Our task is to find a crystal. It should have a formation energy of −0.9832 eV/atom, within 0.0400 eV/atom. The candidates are 9 crystals that contain rhenium, and we calculate them one by one with LDA in SIESTA.

We already know the mean nearest-neighbour distance for every candidate from earlier calculations. Here they are.

| candidate | mean nearest-neighbour distance (Å) |
|---|---|
| ReWMo2Te8 (Pmm2) | 2.702 |
| ReTe2 (CdI2 type) | 2.691 |
| Pt3Re (I4/mmm) | 2.714 |
| TaReS4 (P-6m2) | 2.408 |
| TiReTe2S2 (P-6m2) | 2.571 |
| ReWMo2Se8 (Pmm2) | 2.520 |
| TiReSeS3 (P3m1) | 2.408 |
| Ru5Re3 (Pmm2) | 2.648 |
| ReMoTe4 (P-6m2) | 2.702 |

Here is a useful pattern from earlier results. Among crystals that contain rhenium, the formation energy is mostly higher when the mean nearest-neighbour distance is larger. This guides the search.

The search starts at Ru5Re3. There the formation energy is −0.0513 eV/atom. The result is above what we want. We turn to TaReS4, which has a smaller mean nearest-neighbour distance of 2.408 Å. Its calculation gives −0.9620 eV/atom. Here we have found the crystal we were looking for. No more candidates need checking.